This protocol describes a search for the biaxial strain in its plane at which the film height of NbPtS4 (single layer) equals 2.79 Å within 0.01 Å. All runs use GFN1-xTB in tblite 0.8.0. For this question, only the settings 0, +1.2, +2.4 and +4.8 % are open to us in the runs.

The starting point is +1.2 %, with a result of 2.75 Å.

The result lies below the target. Since one run gives no direction, we probe at 0 % and get 2.79 Å.

That is close enough to the target, and no further run is needed.